Finding a crystal with a chosen transverse speed of sound among crystals of space group R-3m

Among 11 crystals of space group R-3m, we look for a transverse speed of sound of 3.531 km/s, within 0.100 km/s. The transverse speed of sound of each candidate is calculated in turn, with PET-OMAD-S in UPET.

The table below lists the mean atomic mass of each candidate, which is already known.

| candidate | mean atomic mass (u) |
|---|---|
| CdIr4 | 176.26 |
| HfVN2 | 64.36 |
| GaAlN2 | 31.18 |
| In4Se3 | 99.46 |
| LiMoS2 | 41.75 |
| KYO2 | 40.00 |
| Zr5C2N3 | 52.22 |
| Sr2BrN | 67.29 |
| InSbS2 | 75.17 |
| Sr2BIN2 | 56.83 |
| Nb2VB6 | 33.51 |

The search is guided by a trend seen in earlier results for crystals of space group R-3m, where a higher mean atomic mass mostly goes with a lower transverse speed of sound.

Our first calculation is for Zr5C2N3, with a result of 4.535 km/s. That is too high, so we turn to a crystal with a higher mean atomic mass: InSbS2, with 75.17 u. It gives 1.808 km/s. From the last two results, a straight line suggests a mean atomic mass of roughly 60.67 u. Among the candidates still open, HfVN2 is closest with 64.36 u. It gives 3.612 km/s. This crystal is the one we were looking for, since its result lies within the tolerance of the target.